Among 12 crystals that contain gallium, a crystal with a Young's modulus of 66.8 GPa, within 8.0 GPa, is sought. Each candidate is calculated in turn with PET-OMat-S using UPET.

The volume per atom of each candidate is known from earlier calculations and is listed below.

\begin{tabular}{lr}
\hline
candidate & volume per atom (Å³) \\
\hline
Al2Ga3In3Sb8 (P3m1) & 32.512 \\
Al3GaOs2 (C2) & 14.266 \\
GaIn2Sb2As (Imm2) & 31.921 \\
Y6AlGaC2 (P4/mmm) & 23.096 \\
GdGa2Ni (Cmmm) & 18.572 \\
AlGa5N6 (Pm) & 11.562 \\
Al4GaIn3 (Pm) & 21.182 \\
Sr2GaBiO6 (Fm-3m) & 13.739 \\
AlGa2In5As2N6 (Imm2) & 17.010 \\
ZrNb2Ga9 (C2/m) & 16.588 \\
Nb4AlGaC2 (P-6m2) & 14.802 \\
Al2Ga3InP6 (P-4m2) & 21.739 \\
\hline
\end{tabular}

As a guide, earlier data on crystals that contain gallium show that the Young's modulus is mostly lower for those whose volume per atom is larger. The search starts with AlGa5N6, which gives 269.8 GPa. The result is too high. The next candidate, GaIn2Sb2As, has a larger volume per atom (31.921 Å³) and gives 57.6 GPa. This is below the target, so the next candidate has a smaller volume per atom: Y6AlGaC2, with a volume per atom of 23.096 Å³. It gives 151.3 GPa. The search ends without a match. From the results so far and the rule that guided the search, the wanted crystal should have a volume per atom between 23.096 Å³ and 31.921 Å³, but none of the untried candidates lies in that interval. The closest result was that of GaIn2Sb2As, at 57.6 GPa.